**Finding among crystals that contain strontium a crystal with a given formation energy**

This search looks among 10 crystals that contain strontium for one whose formation energy equals -0.991 eV/atom, within 0.070 eV/atom. Candidates are calculated one after the other with PBE+D3 in VASP.

The table below lists the volume per atom of each candidate, taken from earlier calculations.

```
candidate,structure,volume per atom (Å³)
Sr6SnPbO2,P4/mmm,27.193
SrBiS2F,P4/nmm,22.879
Sr2HgP2,Ibam,27.123
SrLa2Cu2O6,I4/mmm,13.389
SrPbAsBr,Pmm2,42.990
Sr3Cd,Fm-3m,40.345
Sr2CdP2,Ibam,26.855
Sr3In,Fm-3m,39.613
Sr2ZnP2,Ibam,24.649
Sr3Hg,Fm-3m,38.976
```

In earlier results for crystals that contain strontium, the formation energy mostly rises with the volume per atom, so that a larger volume per atom goes with a higher formation energy. The candidates are chosen accordingly.

Starting with Sr2HgP2, the calculated formation energy is -0.767 eV/atom. The last result exceeds the target, so SrBiS2F is calculated next, with a smaller volume per atom of 22.879 Å³. It gives -1.881 eV/atom. By a straight line through the two latest results, the target lies near a volume per atom of 26.270 Å³. So next is Sr2CdP2, at 26.855 Å³: -0.881 eV/atom. Because the value is too high, the search turns to Sr2ZnP2, which has a smaller volume per atom (24.649 Å³). The calculation gives -0.967 eV/atom. With this result inside the tolerance, the crystal is identified, and the workflow stops after four runs.